Aim of these runs: find the pressure at which the minimum direct gap of SiGe (zinc blende) comes to 2.050 eV within 0.030 eV. Method: AM05, program: Elk. The geometries come from an earlier relaxation with r2SCAN. My calculations are restricted to 0, 1.5, 3, 4.5 and 6 GPa, so the answer has to come from those runs.

Run 1, at 0 GPa, gives 1.655 eV.

The first run already sat at an end of the available settings and gave a value that is too low. Only one direction is left to try. I took 3 GPa, which gives 1.994 eV.

The step went the right way but fell short. At 6 GPa, further on, I get 2.299 eV.

Since the target falls between 3 GPa and 6 GPa, the next run is at 4.5 GPa, which gives 2.150 eV.

Neither 3 GPa nor 4.5 GPa gets within the tolerance of the target, although 2.050 eV lies between their results and no setting lies between them. I record 3 GPa as closest, at 1.994 eV. By linear interpolation, 2.050 eV would be reached at about 3.5 GPa.